The target was an electron affinity of 1.2 eV, within 0.1 eV, among 10 films with (11-20) faces that contain oxygen. Calculations used PBE in Quantum ESPRESSO 7.5, one candidate at a time. Earlier calculations had already given the mean nearest-neighbour distance for every candidate. These values are shown in the table.

| candidate | crystal structure | film | mean nearest-neighbour distance (Å) |
|---|---|---|---|
| SnPbO2(11-20) | R3m | 5.7 Å | 2.1550 |
| ZnCdO2(11-20) | R3m | 3.4 Å | 1.9145 |
| LiBiO3(11-20) | R-3c | 8.2 Å | 1.9731 |
| RbLaO2(11-20) | R-3m | 3.8 Å | 2.3330 |
| LaLuO3(11-20) | P3m1 | 7.5 Å | 2.1657 |
| MgZnCdO3(11-20) | P3m1 | 10.1 Å | 1.9866 |
| Mg2ZnCdO4(11-20) | P3m1 | 6.7 Å | 1.9597 |
| HfAl2PbO6(11-20) | P-3m1 | 3.5 Å | 1.9060 |
| La2SO2(11-20) | P-3m1 | 4.1 Å | 2.3507 |
| BaZrO2(11-20) | R3m | 5.6 Å | 2.0908 |

Earlier data on films with (11-20) faces that contain oxygen linked a larger mean nearest-neighbour distance with a smaller electron affinity in most cases. This relation, limited to films with (11-20) faces that contain oxygen, directed the search.

1. First, SnPbO2(11-20) was calculated. Its electron affinity came out as 3.2 eV.
2. Too high. A larger mean nearest-neighbour distance was sought, and RbLaO2(11-20), at 2.3330 Å, gave 1.2 eV.

This was the crystal sought, and the search for 1.2 eV ended after two runs.